# Which of the crystals that contain indium reaches a given band gap

The runs below search 12 crystals that contain indium for one whose band gap is 1.697 eV, allowing 0.070 eV either way. Each run covers one candidate and uses r2SCAN in VASP 6.6.1. All crystal structures in this set come from an earlier relaxation with PBEsol.

For every candidate, the mean atomic mass is already known. It is given in the following table.

\begin{tabular}{lrr}
\hline
candidate & structure & mean atomic mass (u) \\
\hline
Al2InAs3 & Cm & 66 \\
In3Ag5Bi4 & Pmm2 & 143 \\
BaIn2SiGe & I4mm & 94 \\
AlIn2AsP2 & Cm & 66 \\
LaInN2 & P4/mmm & 70 \\
Y3Sc3InN7 & R3m & 44 \\
Cs2NaInF6 & Fm-3m & 52 \\
AlIn2As3 & Imm2 & 80 \\
InAu2Bi & P-6m2 & 179 \\
CaLiIn2 & F-43m & 69 \\
Sc5Al2InN8 & Cmm2 & 32 \\
AlInS3 & P6\_3/mmc & 48 \\
\hline
\end{tabular}

Among crystals that contain indium, earlier results suggest that the band gap mostly falls as the mean atomic mass rises. The search uses this to choose the next candidate. First, AlIn2As3 is calculated. Its band gap is 0.872 eV. To bring the result up, the search picks a crystal with a lower mean atomic mass: Al2InAs3 (66 u). It gives 1.664 eV. It matches the target of 1.697 eV, so the search ends here.